Among 8 chlorine-doped crystals that contain selenium, a crystal with a substitution energy of 0.72 eV, within 0.05 eV, is sought. Calculations with PBE+D3(BJ) in VASP are carried out for one candidate after another.

The following table lists the candidates together with their distance to the site's neighbours, taken from earlier calculations.

| candidate | crystal structure | defect | mean distance to neighbours (Å) |
|---|---|---|---|
| MoSe2 | P6_3/mmc | Cl-doped, cell of 24 atoms | 2.495 |
| Sn2SeS3 | P3m1 | Cl-doped, cell of 24 atoms | 2.765 |
| Al4Se3S | P3m1 | Cl-doped, cell of 32 atoms | 2.608 |
| Re2SeS3 | Pm | Cl-doped, cell of 24 atoms | 2.782 |
| AuSe | C2/m | Cl-doped, cell of 36 atoms | 2.504 |
| SnSeS | P3m1 | Cl-doped, cell of 27 atoms | 2.805 |
| WSe2 | P6_3/mmc | Cl-doped, cell of 24 atoms | 2.504 |
| Al4TeSeS2 | P3m1 | Cl-doped, cell of 32 atoms | 2.628 |

In the earlier results for chlorine-doped crystals that contain selenium, the substitution energy was mostly lower for crystals whose distance to the site's neighbours is larger. This trend guided the order in which candidates were examined. Cl-doped SnSeS is calculated first. A substitution energy of −0.41 eV is obtained. Since the value is too low, a candidate with a smaller distance to the site's neighbours is chosen. Cl-doped AuSe (2.504 Å) gives 0.26 eV. The last value lies below the target. Moving to a smaller distance to the site's neighbours, Cl-doped MoSe2 (2.495 Å) is calculated, and 0.73 eV is obtained. The target 0.72 eV is thereby met, so this crystal was taken as the one looked for.